Task: determine the strain along [111] under uniaxial stress for which the volume per atom of TiN (rock salt) equals 9.39 Å³ to within 0.01 Å³, using PBEsol calculations in VASP. We may carry out runs at -2, -1, 0, +1 and +2 % and at no intermediate or additional settings.

The first run, at 0 %, gives 9.30 Å³. The current result is too low. Given that stretching a crystal usually gives it more volume, +2 % is the sensible next choice, and it yields 9.39 Å³. This is within the tolerance of the target, so the search ends here.